**Determination of the strain along [11-20] under uniaxial stress that yields a prescribed band gap in InSe (P6_3/mmc)**

Calculations with r2SCAN+D3(BJ) in the unnamed plane-wave code are used to find the strain along [11-20] under uniaxial stress for which InSe (P6_3/mmc) attains a band gap of 0.839 eV, to within 0.007 eV. The settings considered here are restricted to -1, -0.5, 0, +0.5 and +1 %.

The first run, at 0 %, yields 0.875 eV. The value is too high. To determine which way the setting should be changed, a further run is performed at +0.5 %, which gives 0.840 eV. With this value, the target of 0.839 eV is met within the tolerance, so the search was ended after two runs.